Which of 13 crystals that contain selenium has a band gap of 3.274 eV, within 0.100 eV? To answer this, we run PBEsol0 calculations in VASP, one candidate at a time. We first relax all structures with PBEsol and then carry out the calculations on them.

Before the search, we collect the known mean atomic mass of every candidate in a table.

| candidate | mean atomic mass (u) |
|---|---|
| Mg3Te2Se (Immm) | 68 |
| CdAg2GeSe4 (I-4) | 90 |
| Bi4TeSeO4 (Cmmm) | 111 |
| Hg4SeS3 (P-43m) | 122 |
| HgSe (zinc blende) | 140 |
| AlGaP2Se8 (C2) | 66 |
| Mg6Te4SeS (C2/m) | 64 |
| InAgSeS (Cc) | 83 |
| Zn2SeS (Cm) | 60 |
| ScInSe3 (P6_3/mmc) | 79 |
| AlAgSeS (Cc) | 61 |
| GaAgSeS (Cc) | 72 |
| Li2HgSnSe3S (Cm) | 75 |

The choice follows a trend from earlier results. In crystals that contain selenium, the band gap is mostly smaller when the mean atomic mass is higher. The first candidate is AlGaP2Se8, and its band gap is 2.428 eV. Since the last value is too low, the next candidate is Zn2SeS, with a lower mean atomic mass of 60 u. We obtain 3.414 eV. A straight line through the last two results places the target at a mean atomic mass of about 61 u. Of the remaining candidates, AlAgSeS comes closest (61 u), and it gives 3.228 eV. The result falls within the tolerance, so this is the crystal the search is after.